For Ba3ZrTi2Se9 (P4mm), I need the biaxial strain in the (100) plane that brings the volume per atom to 25.695 Å³, within 0.060 Å³. The runs use PBEsol in VASP. My choice is limited to -2.4, -1.2, 0, +1.2 and +2.4 %.

At 0 % the result is 26.051 Å³. Current result: too high. Because stretching a crystal usually gives it more volume, the next setting is −1.2 %. It gives 25.724 Å³. That is within the tolerance, so I stop here.